The aim is to find the strain along [0001] under uniaxial stress that brings the mean nearest-neighbour distance of Re2PbO6 (R-3m) to 1.9769 Å within 0.0005 Å. We calculate this with PET-MAD-S 1.6 in UPET. We compute this quantity only at -2.4, -1.2, 0, +1.2 and +2.4 %.

Starting at 0 %, we obtain a value of 1.9751 Å. With the current value too low, we turn to +2.4 %, because stretching a crystal usually moves its atoms apart. This run yields 1.9791 Å. From a linear estimate, the target lies at about +1.1 %. The nearest setting we can use is +1.2 %, and it yields 1.9768 Å. The result meets the tolerance, and no further runs are needed.